# Screening crystals of space group Pmm2 that contain palladium for a target longitudinal speed of sound

The target is a longitudinal speed of sound of 5.0 km/s within 0.1 km/s. Candidates are 12 crystals of space group Pmm2 that contain palladium, calculated successively with PET-OMat-S in UPET. The volume per atom of each candidate is known from earlier calculations, as listed below.

```
candidate    volume per atom (Å³)
Ni3Pd3Sn2                   14.84
NiPd2Pt                     14.36
Fe2Ni2PdIr3                 13.10
MnCoCu5Pd                   12.40
Mn2Ni3Pd2Pt                 13.24
FeNi2Pd                     12.26
Ni5PdSn2                    13.56
Fe2NiPd                     12.58
MnCo2Ni4Pd                  11.62
Co2NiPd                     12.10
Fe2Ni4PdPt                  12.34
Co2Ni3PdRu2                 12.28
```

For crystals of space group Pmm2 that contain palladium, earlier results link a larger volume per atom mostly to a lower longitudinal speed of sound. This guides the selection. Ni3Pd3Sn2 is tried first, with a longitudinal speed of sound of 4.5 km/s. The value is too low. Ni5PdSn2, with a smaller volume per atom (13.56 Å³), gives 4.8 km/s. The linear estimate is a volume per atom of about 12.71 Å³. Fe2NiPd, whose volume per atom is 12.58 Å³, comes nearest and gives 5.0 km/s. This is the crystal sought, found after three runs.